At which thickness of a film with (11-20) faces does AlGa3As2P2 (R3m) reach an ionisation energy of 5.29 eV, to within 0.01 eV? This is settled by PBEsol calculations run in VASP. Only 3.9, 5.9, 7.9 and 9.8 Å are available as settings for the runs.

First run at 7.9 Å: 5.26 eV. The value lies below the target. Since one run cannot tell which direction helps, a second is made at 3.9 Å, with 5.52 eV. Since the results at 3.9 Å and 7.9 Å bracket the target, 5.9 Å is tried next and gives 5.29 eV. Close enough to 5.29 eV. Done after three runs.